# The density of Cd2TeO (P3m1) as a function of pressure

This section determines the pressure at which the density of Cd2TeO (P3m1) reaches 6.059 g/cm³, within 0.020 g/cm³. The answer is obtained from PBE calculations in Quantum ESPRESSO 7.5. The available runs are restricted to the settings 0, 1, 2 and 4 GPa.

The search starts at 2 GPa, where the result is 6.313 g/cm³. The last value was too high. Because pressure raises the density, the search continued at 0 GPa, where the value is 6.061 g/cm³. With this result the target of 6.059 g/cm³ is met within the tolerance, and the search ends.